Finding the biaxial strain in the (001) plane that gives SiO2 (I-42d) a chosen minimum direct gap

In this search, the setting that changes is the biaxial strain in the (001) plane, and the goal is a minimum direct gap of 10.29 eV for SiO2 (I-42d), within 0.01 eV. All runs use GLLB-SC in GPAW. The crystal structures used here had been relaxed beforehand with a different method, r2SCAN. It helps to keep in mind that the calculations cover just -3, -1.5, 0, +1.5 and +3 %, and nothing beyond these settings.

We begin at 0 %, which gives 10.34 eV.

That is too high, and a single run does not show which way to move, so a second run is made at -1.5 %. It gives 10.38 eV.

If the result changed in a straight line, the target would lie at about +1.9 %. The run at +1.5 %, the nearest available setting, gives 10.28 eV.

With 10.28 eV at +1.5 %, the 10.29 eV target is met after three runs.